Searching among crystals that contain bismuth for a given band gap

To find which of 9 crystals that contain bismuth has a band gap of 1.21 eV within 0.09 eV, candidates are calculated one at a time with PBEsol in FLEUR. Before these calculations, the structures were relaxed with a different method, PBE.

For each candidate, the mean atomic mass is already known:

| candidate | structure | mean atomic mass (u) |
|---|---|---|
| LuPtBi | half-Heusler | 193.0 |
| Li2NbBiO6 | R-3 | 41.2 |
| NaTi2BiO6 | P4mm | 42.4 |
| InBi2N3 | P-3m1 | 95.8 |
| LaGa2BiO6 | R32 | 58.3 |
| TlBiSe2 | R-3m | 142.8 |
| AgAuBi2 | Immm | 180.7 |
| GaTlBiI | P6_3mc | 152.5 |
| Na3Bi2PS6 | P-3m1 | 59.2 |

Among crystals that contain bismuth, a higher mean atomic mass has mostly gone with a smaller band gap in earlier results, and the search uses this as a guide.

Starting with Na3Bi2PS6, the band gap comes out at 0.15 eV. Since the value is too low, the search turns to a lower mean atomic mass, choosing Li2NbBiO6 (41.2 u). It gives 1.26 eV. This is the crystal the search was looking for, found after two runs.